This search looks for the biaxial strain in the (0001) plane at which ZnCdSeS (P3m1) has a maximum zone-centre phonon frequency without LO shift of 434 cm⁻¹, within 1 cm⁻¹. Each run uses Stillinger-Weber in LAMMPS. Runs are available only at -2.4, -1.2, 0, +1.2 and +2.4 %.

The first setting is 0 %. It gives 425 cm⁻¹.

This lies below the target. A single run cannot show the trend, so the next run is at +1.2 %. The result is 420 cm⁻¹.

The last two runs, joined by a straight line, point to about -2.2 %. The next run is at -2.4 %, the nearest setting. It gives 434 cm⁻¹.

This is within the tolerance of the target, so the search stops.